# Matching a required maximum zone-centre phonon frequency without LO shift within crystals that contain arsenic

I want to find which of the 9 crystals that contain arsenic reaches a maximum zone-centre phonon frequency without LO shift of 346.41 cm⁻¹, within 8.00 cm⁻¹. To answer this I calculate one candidate at a time with AM05 in SIESTA.

I collected the volume per atom of the candidates from earlier calculations in the following table.

```json
[
  {"candidate": "MoSiAs (P4/nmm)", "volume per atom (Å³)": 15.2},
  {"candidate": "InBSbAs (Pmm2)", "volume per atom (Å³)": 23.2},
  {"candidate": "AlAs (Pa-3)", "volume per atom (Å³)": 21.3},
  {"candidate": "KMgAs (P4/nmm)", "volume per atom (Å³)": 26.9},
  {"candidate": "MgZr2As3Cl (P4/mmm)", "volume per atom (Å³)": 21.7},
  {"candidate": "MgSn2As2 (R-3m)", "volume per atom (Å³)": 24.2},
  {"candidate": "GaAs (zinc blende)", "volume per atom (Å³)": 23.3},
  {"candidate": "NbSiAs (P4/nmm)", "volume per atom (Å³)": 15.9},
  {"candidate": "RbMg4As2P (P4/mmm)", "volume per atom (Å³)": 25.6}
]
```

Earlier results for crystals that contain arsenic show that those with a larger volume per atom mostly have a lower maximum zone-centre phonon frequency without LO shift. This relation guides the choice among the candidates. First run: MgSn2As2, giving 207.83 cm⁻¹. Below the target, so next comes AlAs, whose volume per atom is smaller at 21.3 Å³. It gives 348.54 cm⁻¹. That matches the target of 346.41 cm⁻¹, and the search ends after two runs.